Finding the biaxial strain in the (100) plane at which ZrGeO4 (I4_1/a) reaches a set maximum zone-centre phonon frequency without LO shift

Using rigid-ion Morse in LAMMPS, I search for the biaxial strain in the (100) plane that gives ZrGeO4 (I4_1/a) a maximum zone-centre phonon frequency without LO shift of 895.6 cm⁻¹, with a tolerance of 2.0 cm⁻¹. The available settings are -1.6, -0.8, 0, +0.8 and +1.6 %. I cannot run the calculation at any other value.

Starting at 0 %, I get 903.9 cm⁻¹. That is too high, and one run does not tell me which way to go, so I make a second run at −1.6 %. It gives 924.9 cm⁻¹. Drawing a straight line through the last two points, I expect the target at about +0.63 %. The run at +0.8 %, the nearest setting, gives 895.9 cm⁻¹. That is within the tolerance, so the search stops here.